### Finding the share of Si replaced by Ge that gives Si (diamond) a target longitudinal speed of sound

The task is to find the share of Si replaced by Ge at which Si (diamond) has a longitudinal speed of sound of 5.636 km/s, to within 0.100 km/s. The longitudinal speed of sound is calculated with PBEsol in GPAW 26.7.0. The available settings are 0, 25, 62.5, 75 and 100 %, and no other values can be run.

The search begins with a run at 100 %, which gives 5.005 km/s.

Next comes 75 %, which gives 5.619 km/s. It is chosen because the first run, made at the extreme setting, gave a value that was too low, so only settings on the opposite side are left to try. This is within the tolerance of the target, so the search ends here.